The question was at which biaxial strain in the (100) plane the strain normal to the plane of IrWO4 (Cmmm) reached -0.514 %, within 0.050 %. It was answered with PET-OMAD-S calculations in UPET 0.3.1. Runs were available for -1, -0.5, +0.5 and +1 %, and only for these.

The search began at -0.5 %, which gave 0.261 %. It is known that a crystal that is stretched in a plane usually gets thinner across it. With the value too high, +0.5 % was chosen next and gave -0.281 %. From the last two runs, a linear estimate placed the target near +0.93 %. Since +1 % was the closest available setting, it was used, giving -0.547 %. This lay close enough to -0.514 %, and the search was ended after three runs.